**Choosing the share of Zn replaced by Mg at which ZnO (rock salt) attains a required density**

At which share of Zn replaced by Mg does the density of ZnO (rock salt) reach 4.379 g/cm³, to within 0.200 g/cm³? Calculations with PBEsol in GPAW are used to find out. A run may be requested at 0, 12.5, 62.5, 75 and 100 %, but not at any other setting.

The search starts at 0 %. The result there is 6.966 g/cm³. With the first setting already at the limit of the range and its result too high, every remaining candidate lies on one side. Next in line is 12.5 %, with a result of 6.551 g/cm³. A straight line through the last two runs reaches the target at about 78 %. The nearest available setting is 75 %, which gives 4.433 g/cm³. The result falls within the tolerance, so no further runs are needed. In all, three runs were made.

For reference, the runs are gathered below in the sequence in which they were performed.

```
share replaced (%)  density (g/cm³)
0                             6.966
12.5                          6.551
75                            4.433
```